The task is to find the strain along [001] under uniaxial stress at which ZnCdHg2Te4 (Pmm2) has a mean nearest-neighbour distance of 2.7282 Å, within 0.0005 Å. Each trial is a Stillinger-Weber calculation in LAMMPS. The settings at which a run can be made are -2.4, -1.2, 0, +1.2 and +2.4 %, and none besides.

The opening run is made at 0 %, and it returns 2.7226 Å.

As the current value is too low and stretching a crystal usually moves its atoms apart, the search moves to +1.2 %. This gives 2.7253 Å.

The straight line through the last pair of points crosses the target at about +2.5 %, so the next run is at +2.4 %, the nearest setting. It yields 2.7280 Å.

This meets the target of 2.7282 Å within the tolerance, and the search ends after three runs.